Adjusting the pressure to reach a target minimum direct gap in Al4InSb5 (R3m)

At which pressure does the minimum direct gap of Al4InSb5 (R3m) reach 2.226 eV, within 0.006 eV? To answer this I ran calculations with PBE0 in VASP. The structures were not relaxed in these calculations but had been relaxed with r2SCAN before. As it stands, we can compute results at 0, 1, 2 and 3 GPa and at no other settings.

The starting point was 0 GPa, where the result was 2.188 eV.
2 GPa was tried next, because the first run, made at the end of the range of settings, gave a value that was too low and left candidates on one side only. It gave 2.264 eV.
A linear estimate based on the last two runs gives about 1.0 GPa, so I took the nearest available setting, 1 GPa. It gave 2.227 eV.
With this result the target is met within the tolerance, after three runs.